The question for this entry: at which biaxial strain in the (11-20) plane does the strain normal to the plane of AlGaO3 (R3c) reach −1.3 %, within 0.1 %? We answer it with PBEsol calculations in VASP 6.6.1. The setup allows runs at -2, -1, +1 and +2 % and at nothing in between.

Our first setting is +1 %. It gives −0.7 %.

Our last value was too high, and since a crystal that is stretched in a plane usually gets thinner across it, we know where to look next. The run at +2 % gives −1.3 %.

That is close enough to −1.3 % to count, so the search ends after two runs.